I looked for one of 8 crystals that contain tellurium with a transverse speed of sound of 2.3 km/s within 0.1 km/s, calculating the candidates one by one with PBEsol in VASP.

The table below lists each candidate together with its mean atomic mass, known beforehand.

| candidate | structure | mean atomic mass (u) |
|---|---|---|
| MgZn2Te3 | P-3m1 | 90 |
| Mg6Te4SeS | C2/m | 64 |
| Hg4Te3S | Pmm2 | 152 |
| Pb2TeSe | P4/mmm | 155 |
| PbTe | WC type | 167 |
| Sr4TeSe3 | Pm-3m | 89 |
| ZnBeTe2 | P3m1 | 82 |
| Cd3HgTe2SeS | Cm | 113 |

Among crystals that contain tellurium, a higher mean atomic mass usually goes with a lower transverse speed of sound, at least in earlier results. That steered which candidates I picked. First up was Cd3HgTe2SeS, at 1.5 km/s. Being below the target, this pointed towards a lower mean atomic mass, so I took Mg6Te4SeS next, with a mean atomic mass of 64 u, and got 2.8 km/s. A linear estimate based on the last two runs points to a mean atomic mass of about 83 u, so I took ZnBeTe2, whose mean atomic mass of 82 u is the nearest remaining. It gave 2.3 km/s. So the answer is ZnBeTe2, at 2.3 km/s, found in three runs.